The mean nearest-neighbour distance of GaBP2 (P-4m2) was calculated with VASP 6.6.1 at the PBEsol level for several values of the biaxial strain in the (110) plane, until a value of 2.1131 Å was reached within 0.0010 Å. The available settings are restricted to -1.2, 0, +1.2 and +2.4 %.

At 0 %, a value of 2.1031 Å was obtained. The value obtained so far was too low. Since stretching a crystal usually moves its atoms apart, the search moved to +1.2 %, which gave 2.1132 Å. This result agrees with the target within the tolerance, so that no further runs were required.